This memo describes a search for the biaxial strain in the (0001) plane at which In2AsN (P3m1) has a mean nearest-neighbour distance of 2.3092 Å, within 0.0004 Å. Each run is a calculation with MACE-MPA-0 in MACE 0.3.16. Calculations can be run only at the following settings: -1, -0.5, 0, +0.5 and +1 %.

At 0 %, the first calculation gives 2.3130 Å. With the result too high, the choice of the next setting follows from the fact that stretching a crystal usually moves its atoms apart. Running -0.5 % gives 2.3110 Å.

A straight line through the last two runs reaches the target at about -0.95 %. The nearest available setting is -1 %, which gives 2.3091 Å. That result is close enough to 2.3092 Å, and the search stops.